Exercise: which of 9 crystals that contain bromine has an effective hole mass of 0.956 mₑ, within 0.040 mₑ? The effective hole mass is calculated with r2SCAN in GPAW, one candidate at a time.

Earlier calculations give the band gap of each candidate. They are listed below.

```
candidate           band gap (eV)
PbBr2 (P4_2/mnm)             2.92
NaAgBrCl (R3m)               2.86
CuBr (zinc blende)           0.87
K2AgSbBr6 (Fm-3m)            1.04
KS3Br (R3m)                  1.77
KBr (rock salt)              5.08
Cs2TeBr6 (Fm-3m)             2.25
RbBr (rock salt)             4.89
Ca2PBr (P-6m2)               1.68
```

Earlier results for crystals that contain bromine show that those with a larger band gap mostly have a larger effective hole mass. We use this to choose the next candidate.

1. Start with CuBr. Its effective hole mass is 0.639 mₑ.
2. The result lies below the target. So we turn to Ca2PBr, which has a larger band gap of 1.68 eV. Its value is 0.979 mₑ.

This is the crystal sought. We found it after two runs.